### The pressure needed for a given band gap of SiGe (zinc blende)

For SiGe (zinc blende), the task is to find the pressure at which the band gap comes to 0.749 eV, give or take 0.005 eV. The runs were done with r2SCAN in VASP. Keep in mind that we can only run the calculations at 0, 1.5, 3, 4.5 and 6 GPa, so the answer has to be one of those settings.

The first run, at 6 GPa, gives 0.674 eV. Starting at an extreme setting has a useful consequence here: the value was too low, so every remaining candidate lies on the same side. The next run used 3 GPa and returned 0.723 eV. Drawing a straight line through the last two results puts the target at roughly 1.4 GPa. The closest setting I could use is 1.5 GPa, and it gives 0.748 eV. This is close enough to the target of 0.749 eV, and the search ends after three runs.